# Search among crystals that contain oxygen for a crystal with a prescribed band gap

Among 9 crystals that contain oxygen, one with a band gap of 4.5 eV, within 0.2 eV, was sought. The band gap was calculated for one candidate at a time with Quantum ESPRESSO at the PBE0 level. Prior to these calculations, the structures were relaxed with r2SCAN.

The mean atomic mass, already known for each candidate, is listed in the following table.

| candidate | structure | mean atomic mass (u) |
|---|---|---|
| TiSi3O8 | P2/m | 21.68 |
| NaNbO3 | R3m | 32.78 |
| LaTiNO2 | I2_12_12_1 | 46.56 |
| BaTiO3 | Amm2 | 46.64 |
| Cs6CuAgO2 | P-6m2 | 100.09 |
| TiSi2O6 | C2 | 22.23 |
| KClO3 | R3m | 24.51 |
| NaY2FeO6 | R-3 | 35.26 |
| Ba2LaRuO6 | R-3 | 61.06 |

For crystals that contain oxygen, it was found earlier that the band gap is mostly smaller where the mean atomic mass is higher. This trend is used in selecting candidates.

The first candidate was LaTiNO2, for which a band gap of 3.0 eV was obtained.

The value falls short of the target. Accordingly, KClO3, whose mean atomic mass is lower at 24.51 u, was calculated next and yielded 7.6 eV.

Drawing a straight line through the previous two results pointed to a mean atomic mass of about 39.37 u. Among those left, NaY2FeO6 (35.26 u) was closest. Its result was 3.5 eV.

A linear estimate from the last two results placed the target at a mean atomic mass of about 32.64 u. The nearest candidate left was NaNbO3 (32.78 u), which gave 4.5 eV.

The target of 4.5 eV is met by NaNbO3, with 4.5 eV. The search required four runs.